Matching a desired shear modulus across crystals of space group Pmmn

To find which of 10 crystals of space group Pmmn reaches a shear modulus of 23.0 GPa within 5.0 GPa, the candidates are calculated one after another with UPET 0.3.1 at the PET-OMat-S level. The table below lists the mean nearest-neighbour distance of each candidate, taken from earlier calculations.

| candidate | mean nearest-neighbour distance (Å) |
|---|---|
| Sc4GaInN6 | 2.211 |
| ScZrN2 | 2.270 |
| TiNiSi2 | 2.383 |
| Ni3Pd | 2.505 |
| CoCu | 2.456 |
| MnFeCoNi | 2.439 |
| NiIr | 2.520 |
| ZrTiC2 | 2.223 |
| Cu3Bi | 2.595 |
| CuAg | 2.678 |

Among crystals of space group Pmmn, earlier results indicate that a larger mean nearest-neighbour distance mostly goes together with a lower shear modulus, which served as a guide in selecting the next candidate.

Beginning with ScZrN2, one obtains a shear modulus of 151.6 GPa.

As the result exceeds the target, the search turns to a crystal with a larger mean nearest-neighbour distance, namely Cu3Bi (2.595 Å), and obtains 29.3 GPa.

Too high a result leads next to CuAg, whose mean nearest-neighbour distance of 2.678 Å is larger, and the calculation gives 25.1 GPa.

This crystal is therefore the one that was sought, and the search ended there.